The aim is to find the biaxial strain in the (0001) plane at which GaS (P6_3/mmc) has a mean nearest-neighbour distance of 2.361 Å, within 0.002 Å. Method: LDA in CP2K. The available settings are 0, +1.5, +3 and +4.5 %, and no others can be run.

The search starts at +1.5 %, with a result of 2.329 Å.

The value so far is too low. Since stretching a crystal usually moves its atoms apart, the next setting is +4.5 %. It gives 2.361 Å.

That result is close enough to 2.361 Å. The search stops after two runs.